**Finding the share of In replaced by Ru that gives In3AsP2 (Cm) its target lattice parameter b**

At which share of In replaced by Ru does the lattice parameter b of In3AsP2 (Cm) hit 4.223 Å, within 0.004 Å? We find out by running GFN1-xTB calculations in tblite 0.8.0. We can run the calculations at 0, 5.56, 8.33 and 16.67 % and at no other settings.

Starting point: 8.33 %, which gives 4.198 Å.

This falls short of the target, but from one run the direction is unclear. A run at 16.67 % gives 4.142 Å.

A straight line through the last two runs reaches the target at about 4.6 %. The nearest available setting is 5.56 %, which gives 4.201 Å.

From the last two runs, a linear estimate lands at about 1.4 %. The closest setting we can use is 0 %. Result: 4.225 Å.

That result is within the tolerance, which wraps up the search after four runs.